Which of 11 crystals that contain arsenic has a band gap of 1.32 eV, within 0.04 eV? The candidates were calculated one at a time with PBEsol+D3 in GPAW 26.7.0 to answer this.

The mean atomic mass, already known for each candidate, is listed in the following table.

```
candidate	mean atomic mass (u)
AlAs (zinc blende)	50.95
Al3Sb2As (P3m1)	66.56
Li4Mg4BiAs3 (P-43m)	46.56
Hg2AsI (R3m)	150.75
BiAsTeSe2 (R3m)	113.89
GaAs (wurtzite)	72.32
Na3AsS4 (I-43m)	34.02
Al3AsP2 (P3m1)	36.30
Al2Ga2AsP3 (Amm2)	45.16
AlGaAsP (R3m)	50.65
Ga2AsP (R3m)	61.34
```

The choice of candidates was guided by a trend seen earlier for crystals that contain arsenic: where the mean atomic mass is higher, the band gap is mostly smaller.

The first candidate is Li4Mg4BiAs3, whose band gap comes out as 0.57 eV. To raise the value, the search moves to a lower mean atomic mass and takes Na3AsS4 (34.02 u), which gives 1.32 eV. This crystal meets the target within the tolerance and ends the search.